On the biaxial strain in the (001) plane required for a given volume per atom of Zr2HfNb2N5 (Immm)

For Zr2HfNb2N5 (Immm), the biaxial strain in the (001) plane is sought at which the volume per atom equals 11.723 Å³ within a tolerance of 0.020 Å³. The calculations are done with PET-OMat-S in UPET 0.3.1. Only the settings 0, +1, +2 and +3 % are available for the runs.

Starting at 0 %, the calculation gives 11.605 Å³. The result so far is too low, and since stretching a crystal usually gives it more volume, the setting +1 % is the appropriate next step. It gives 11.735 Å³. The target is thus met within the tolerance, and the search concludes after two runs. Interpolated between the runs, the value 11.723 Å³ itself lies at about +0.91 %.